The task is to pick from 11 crystals that contain magnesium one whose elastic constant C13 is 68.7 GPa, to within 2.0 GPa. I run PET-MAD-S 1.6 calculations in UPET for one candidate after another. From earlier calculations, the candidates have the following mean nearest-neighbour distances.

```
candidate          mean nearest-neighbour distance (Å)
Mg2Cd2HgS5 (R3m)                                2.4965
MgZn2CdS4 (P-42m)                               2.3849
MgSiO3 (R-3)                                    1.8101
Mg4Sb2O9 (P-3c1)                                1.9935
Mg2Cd4HgSe7 (R3m)                               2.6222
MgPb3S4 (R-3m)                                  2.8670
MgZrN2 (P3m1)                                   2.0804
MgHg2AsP (P3m1)                                 2.7048
Mg4CdSe2S3 (R3m)                                2.4911
RbMgInP2 (P-4m2)                                2.7710
Na2Mg2CS (P4mm)                                 2.4623
```

Among crystals that contain magnesium, a larger mean nearest-neighbour distance has mostly gone with a lower elastic constant C13 in earlier results, and this guides my choice.

For MgZn2CdS4, my first candidate, I obtain 57.3 GPa.

Since that falls short, I pick MgZrN2, with the smaller mean nearest-neighbour distance of 2.0804 Å. Its result is 68.0 GPa.

With this I have found the crystal for the target of 68.7 GPa after two runs.